The question is which of 8 crystals that contain scandium has an elastic constant C13 of 61.0 GPa, within 2.0 GPa. The elastic constant C13 is calculated for one candidate at a time, with PET-MAD-S 1.6 in UPET. The mean nearest-neighbour distance of every candidate is known from earlier calculations. It is shown below.

| candidate | structure | mean nearest-neighbour distance (Å) |
|---|---|---|
| ScAlN2 | P-4m2 | 1.97 |
| LiSc2Ga2 | P4/mbm | 2.71 |
| ScCu2 | I4/mmm | 2.65 |
| Sc6VTe2 | P-62m | 2.86 |
| ScTi5 | P-62m | 2.90 |
| KBa6Sc | P-6m2 | 4.19 |
| ScAuC | P6_3mc | 2.35 |
| ScIn5N6 | P3m1 | 2.14 |

Earlier results for crystals that contain scandium show a pattern. Those with a larger mean nearest-neighbour distance mostly have a lower elastic constant C13. This guides our choice among them.

ScCu2 is the first candidate. It gives an elastic constant C13 of 77.9 GPa. The result is too high. The search moves to a larger mean nearest-neighbour distance. The next candidate is ScTi5, at 2.90 Å. It yields 60.0 GPa. The value meets the target of 61.0 GPa. The search ends with this crystal.